Band gap as a selection criterion within crystals of two elements

The aim is to find, among 10 crystals of two elements, a crystal whose band gap is 1.52 eV to within 0.30 eV. The band gap was computed with G0W0@PBE in VASP 6.6.1, one candidate at a time. All structures were taken from an earlier relaxation with LDA.

We list below the mean atomic mass of all candidates, which is known beforehand.

```
candidate           mean atomic mass (u)
WO3 (P6/mmm)                          58
SnF2 (fluorite)                       52
MgO (rock salt)                       20
SrSe (rock salt)                      83
CO2 (P6_422)                          15
ZnS (zinc blende)                     49
CdTe (zinc blende)                   120
SrO (P6_3/mmc)                        52
HfO2 (P2_1/c)                         70
FeAs2 (Pnnm)                          69
```

In earlier results for crystals of two elements, the mean atomic mass and the band gap mostly move in opposite directions, so that a higher mean atomic mass goes with a smaller band gap. We use this to pick candidates. For the first candidate, CO2, the calculation yields a band gap of 9.47 eV. This is above the target, so we turned to CdTe, whose mean atomic mass of 120 u is higher. Its result is 1.56 eV. This crystal is the one we were looking for, and the search ends here.